There are 11 crystals that contain gallium to choose from. We look for one with a Young's modulus of 38.9 GPa, within 0.4 GPa. The Young's modulus is calculated with PBE+D3(BJ) in the unnamed plane-wave code, one candidate at a time. Previous calculations provide the formation energy for all candidates. They are listed in the following table.

```
candidate         formation energy (eV/atom)
Ga3InTe4 (P3m1)                       -0.286
GaInSe2 (R3m)                         -0.496
GaInTeSe (P-6m2)                      -0.393
GaAgO2 (P4/mmm)                       -0.689
GaIn3Se2S2 (Pm)                       -0.546
Ga3SeS2 (C2/m)                        -0.669
GaSe (R3m)                            -0.562
GaIn3Se4 (Pm)                         -0.487
Ga3InSeS3 (P3m1)                      -0.636
GaInS2 (P-6m2)                        -0.642
GaInSe2 (P-3m1)                       -0.493
```

We know something about crystals that contain gallium from earlier results. When their formation energy rises, their Young's modulus mostly falls. So a candidate with a higher formation energy likely has a lower Young's modulus.

The first candidate is GaIn3Se2S2. Its Young's modulus comes out as 41.3 GPa.

This is too high. So we pick a crystal with a higher formation energy: GaInSe2 (R3m), with -0.496 eV/atom. It gives 43.3 GPa.

GaInSe2 (R3m) did not behave as the rule of thumb predicts. Its result moved away from the target. The formation energy is only a rough guide. We go on. We are above the target. Next is GaInTeSe, with a higher formation energy of -0.393 eV/atom. Its result is 38.9 GPa.

The tolerance is met. We have found the crystal we were looking for.